For Ga2TeSe (R3m), I searched for the pressure that gives a maximum zone-centre phonon frequency without LO shift of 319 cm⁻¹ within 4 cm⁻¹, using PBE+D3(BJ) in GPAW. The setting can only take the values 0, 2, 4 and 8 GPa.

At 0 GPa the result is 292 cm⁻¹. Result of the first run is too low, and it was taken at the outermost setting. The search therefore continues on the only side left, with 4 GPa, giving 312 cm⁻¹.

Right direction, too short. Going further, to 8 GPa, gives 330 cm⁻¹. Neither 4 GPa nor 8 GPa gets within the tolerance, although the two are neighbours and their results enclose 319 cm⁻¹. Closest: 4 GPa (312 cm⁻¹). If the value varied linearly between them, the target would be reached at about 5.6 GPa.